Screening crystals of space group Cm that contain nitrogen for a given formation energy

We have 8 crystals of space group Cm that contain nitrogen and want one with a formation energy of -0.37 eV/atom, give or take 0.05 eV/atom. The formation energy is calculated with PBE, using the unnamed code, for one crystal at a time. The following table gives the volume per atom for each candidate, as obtained in earlier calculations.

<table>
<tr><th>candidate</th><th>volume per atom (Å³)</th></tr>
<tr><td>Sc2AlGaN4</td><td>10.4</td></tr>
<tr><td>Hf2CN</td><td>12.2</td></tr>
<tr><td>Ga3SbAsPN2</td><td>18.2</td></tr>
<tr><td>ScAl2GaB2N6</td><td>9.7</td></tr>
<tr><td>AlGaIn3P3N2</td><td>19.4</td></tr>
<tr><td>AlGaIn3Sb3N2</td><td>23.9</td></tr>
<tr><td>AlWMo2N4</td><td>12.5</td></tr>
<tr><td>Ga4As2PN</td><td>19.6</td></tr>
</table>

Earlier results for crystals of space group Cm that contain nitrogen show that those with a larger volume per atom mostly have a higher formation energy. We use this to guide the choice.

The first candidate is ScAl2GaB2N6, and its formation energy comes out as -0.90 eV/atom.

The result is below the target, so the next candidate should have a larger volume per atom. We take AlWMo2N4, whose volume per atom is 12.5 Å³, and get -0.36 eV/atom.

That is within the tolerance, so this crystal is the one we wanted.